Screening crystals of space group I-42m for a target formation energy

This page tracks a search through 15 crystals of space group I-42m for a formation energy of -2.688 eV/atom within 0.100 eV/atom, with each candidate calculated separately in MACE at the MACE-MPA-0 level. For each candidate, the volume per atom is known from earlier work, and the table below summarises it.

| candidate | volume per atom (Å³) |
|---|---|
| Mo3P | 14.3 |
| Mn2InCuTe4 | 31.9 |
| CdCu2SnS4 | 21.8 |
| MgZn3O4 | 12.3 |
| LaYGa2O6 | 11.7 |
| KPb2BiO6 | 15.3 |
| Cs3TaO8 | 20.0 |
| ZrHf2TiO8 | 11.2 |
| Zr3TiO8 | 11.5 |
| CdCu2SnSe4 | 25.4 |
| CdCu2SnTe4 | 31.2 |
| KLaRu2O6 | 12.5 |
| NiCu2SnS4 | 19.2 |
| CaCu2SnSe4 | 26.4 |
| BaNbAl2O6 | 11.1 |

The choice is guided by a pattern seen in earlier results for crystals of space group I-42m: a larger volume per atom mostly comes with a higher formation energy.

Starting with Cs3TaO8, the formation energy is -1.615 eV/atom. That is too high, so a crystal with a smaller volume per atom is next: KLaRu2O6, whose volume per atom is 12.5 Å³. It gives -1.821 eV/atom. Because the result is too high, we choose BaNbAl2O6 next, whose volume per atom of 11.1 Å³ is smaller. Its value is -2.679 eV/atom. This crystal therefore fulfils the search, which ends after three runs.